Selecting one of the crystals of space group Pbam by its band gap

A crystal with a band gap of 0.6 eV, within 0.1 eV, is sought among 9 crystals of space group Pbam. One candidate at a time is calculated with PBEsol in VASP 6.6.1. The structures were not relaxed with the method used here but with PBE. The table gives the known mean atomic mass for every candidate.

```
candidate  mean atomic mass (u)
Ta2O5                     63.13
Nb2Pd3Te8                117.37
Cd2SiO4                   45.27
Nb2Pd3Se8                 87.45
KCO2                      20.78
TiCd2O4                   48.10
Nb2Pd3S8                  58.58
HfCd2O4                   66.76
Nb2O5                     37.97
```

The choice of candidates is guided by earlier results for crystals of space group Pbam. In these, the band gap is mostly smaller when the mean atomic mass is higher.

1. Candidate 1 is Nb2Pd3Te8. Its band gap is 0.2 eV.
2. The result is below the target. A lower mean atomic mass is chosen next: Nb2Pd3Se8, with 87.45 u, which gives 0.6 eV.

This crystal is the one that was sought. Its value matches the target of 0.6 eV within the tolerance.